**Finding the right biaxial strain in the (100) plane for the Fermi velocity of TaCoIrRu (Pmmm)**

Our aim was to tune the biaxial strain in the (100) plane until the Fermi velocity of TaCoIrRu (Pmmm) came within 0.01 ×10⁵ m/s of 4.19 ×10⁵ m/s. All runs were done in VASP 6.6.1 with r2SCAN. Only the settings -1.5, -1, -0.5 and 0 % were possible for the runs.

At 0 %, the result is 4.11 ×10⁵ m/s. The value from the first run, at the extreme setting, was too low. With only one direction left to go, we moved on to -1 %. This run gave 4.30 ×10⁵ m/s. A straight line through the last two runs reaches the target at about -0.42 %. The nearest setting we can use is -0.5 %, and it gives 4.20 ×10⁵ m/s. We stopped here, since this result is within the tolerance. In total the search took three runs.